Calculations with LDA in GPAW were made one candidate at a time to find which of 14 crystals that contain silicon had a band gap of 5.696 eV, with a tolerance of 0.200 eV. Relaxation of the crystal structures had been carried out earlier, with PBEsol.

The values of the mean atomic mass, known in advance for each candidate, are collected below.

```
candidate   structure  mean atomic mass (u)
FeCo3Si4           R3                  43.1
Ni3Si      Cu3Au type                  51.0
CoRuSi2          P2_1                  54.0
TaSi2          P6_222                  79.0
CoNiSiGe           Pm                  54.6
Si2GeSnO8          C2                  31.3
SiGe2SnO8        P3m1                  35.0
SiGeO4           Pmmm                  27.5
Si2Ge            Imma                  42.9
Zr3PtSi4           Pm                  72.6
SiO2             Ima2                  20.0
Os4Si3Ge           R3                 114.7
ZrSi2O6          C222                  27.0
Lu2Si2O7         C2/m                  47.1
```

For crystals that contain silicon, earlier work had found that the band gap tended to be smaller when the mean atomic mass was higher. This served as a guide in choosing candidates. The first candidate was FeCo3Si4, whose band gap came out at 0.000 eV. This was too low, so a crystal with a lower mean atomic mass was taken next: SiO2, whose mean atomic mass was 20.0 u. It gave 5.599 eV. The crystal examined last was accordingly the one being looked for.